# Share of S replaced by Se as a handle on the lattice parameter a of BiSbS3 (single layer)

The goal is to find the share of S replaced by Se at which the lattice parameter a for BiSbS3 (single layer) comes to 4.047 Å, within 0.007 Å. I ran PBE calculations in VASP 6.6.1 at several settings. Only 0, 33.3, 50, 83.3 and 100 % are available as settings for the runs, so intermediate values can't be checked directly.

Starting at 0 %, the result is 3.986 Å. That first value was too low, and because it came from the setting at the edge of the range, there's just one direction left to try. 33.3 % came next and gave 4.024 Å. Drawing a straight line through the last two results puts the target at roughly 53 %. The closest available setting, 50 %, gives 4.049 Å. That's within the tolerance, so the search is done.